# MgCdTeS (P3m1) and the share of Te replaced by Se needed for a target band gap

To find where the band gap of MgCdTeS (P3m1) comes to 1.4 eV, within 0.1 eV, we vary the share of Te replaced by Se and calculate each setting with PBE in VASP. Each candidate setting must come from this list: 0, 33.3, 66.7 and 100 %.

Starting at 100 %, we get 1.6 eV.

The search starts at an extreme setting, and the value there is too high. That leaves only one direction to go. Setting 33.3 % comes next and yields 1.0 eV.

A linear estimate places the target around 78 %. We take the nearest setting, 66.7 %, and obtain 1.4 eV.

This result lies close enough to the target of 1.4 eV, and the search ends after three runs.